Which of 16 crystals of space group C2/m has a band gap of 2.044 eV, to within 0.100 eV? Each candidate is calculated in turn with LAK in VASP. Before these calculations, the structures had been relaxed using PBEsol.

The table below gives the known mean atomic mass of every candidate.

```
candidate,mean atomic mass (u)
Zn4SiSnO8,38
ScGa2In3N6,51
Nb6C5,56
Zr5Hf2N7,65
Hf2Ti3O10,44
Al5NiCu2Rh2,53
YGaInN3,53
ZnSnO3,46
BaNi2GeAs,80
HfNb3O8,49
Ga4GeO8,37
Zr3Hf2O10,53
Al4Pt3,99
WSi2GeO8,37
Mg4ZrGeO8,28
YGaInP3,61
```

In earlier results for crystals of space group C2/m, those with a higher mean atomic mass have mostly had a smaller band gap. This trend, which holds for crystals of space group C2/m, is used to guide the choice.

YGaInN3 is tried first and gives 1.353 eV.

This is too low, so a crystal with a lower mean atomic mass is tried next: Hf2Ti3O10, whose mean atomic mass is 44 u. It gives 2.012 eV.

With this result the crystal sought has been found, and the search ends.